**Hunting through crystals that contain boron for a target band gap**

My aim was a crystal with a band gap of 4.416 eV, within 0.100 eV, chosen from 10 crystals that contain boron. I calculated each candidate's band gap in turn with WC in PySCF. I used crystal structures that had already been relaxed with r2SCAN. The table gives the mean atomic mass of each candidate, which I knew beforehand:

| candidate | mean atomic mass (u) |
|---|---|
| B2SbAs (Cm) | 54.6 |
| B2PN (P3m1) | 16.7 |
| BAs (zinc blende) | 42.9 |
| BP (zinc blende) | 20.9 |
| Ta3NbB4 (Pm-3m) | 84.9 |
| Al2BAsP2 (P3m1) | 33.6 |
| NbBO4 (I4_1/amd) | 28.0 |
| TaNb3B4 (Pm-3m) | 62.9 |
| BN (zinc blende) | 12.4 |
| OsB2 (Pmmn) | 70.6 |

In earlier results for crystals that contain boron, a higher mean atomic mass is mostly paired with a smaller band gap. I used that pattern to decide which candidate to try.

First up is BP, with a band gap of 1.187 eV. The result is below the target, so I picked BN, whose mean atomic mass is lower at 12.4 u. It gives 4.371 eV. This crystal fits the target of 4.416 eV, and I stopped there after two runs.